# Finding the biaxial strain in the (001) plane at which LiBr (rock salt) reaches a set minimum direct gap

Goal: a minimum direct gap of 4.663 eV for LiBr (rock salt), within 0.007 eV, by adjusting the biaxial strain in the (001) plane. All runs use WC in FLEUR. Before these calculations, I relaxed the crystal structures with PBE. In this workflow I am limited to the settings -1, 0, +1 and +2 %.

At -1 %, the first calculation yields 4.748 eV. Because the first run, at the end of the range, gave a value that was too high, I could only move in one direction. I chose 0 % and obtained 4.732 eV.

The change helped but not enough. Going on to +2 %, I get 4.601 eV. The straight line through the last two results crosses the target at about +1.1 %. At the nearest setting, +1 %, I get 4.666 eV. With that, the target is met and no further runs are needed.